Our aim was to tune the biaxial strain in the (001) plane until the in-plane stress of Fe2Ni2N (P4/mmm) came within 1.000 GPa of -4.555 GPa. All runs were done in Quantum ESPRESSO 7.5 with PBE. Only the settings -2.4, -1.2, +1.2 and +2.4 % were possible for the runs.

The run at +2.4 % comes out at 8.477 GPa.

Our current value is too high. From physics we expect that more stretching needs more tensile stress. Following that, we chose -1.2 %, and it gave -5.225 GPa. That is within the tolerance, so the search stops here.